Among 11 crystals of space group P6_3/mmc, we want one whose minimum direct gap comes to 1.41 eV, within 0.10 eV. The calculations use PBEsol in VASP 6.6.1, one candidate at a time. The table below lists the formation energy for each candidate, taken from earlier calculations.

| candidate | formation energy (eV/atom) |
|---|---|
| YN | -1.76 |
| LiTaO2 | -2.49 |
| SiO2 | -2.87 |
| LiScO2 | -2.92 |
| CsLiSe2 | -0.68 |
| CaHCl | -1.51 |
| K2LiAs | -0.41 |
| LaN | -1.36 |
| LiInC | 0.67 |
| TiO2 | -3.05 |
| ScN | -1.95 |

We can use a trend seen in earlier results for crystals of space group P6_3/mmc. Those with a higher formation energy mostly have a smaller minimum direct gap, which tells us where to look.

Our first candidate, CaHCl, gives 3.38 eV. To bring the value down, we go to a crystal with a higher formation energy: K2LiAs, at -0.41 eV/atom. This gives 0.44 eV. A straight line through the last two results puts the target at a formation energy of about -0.77 eV/atom. Of the crystals left, CsLiSe2 comes nearest, with -0.68 eV/atom, and it gives 1.39 eV. So this is the crystal we were looking for, and the search stops here after three runs.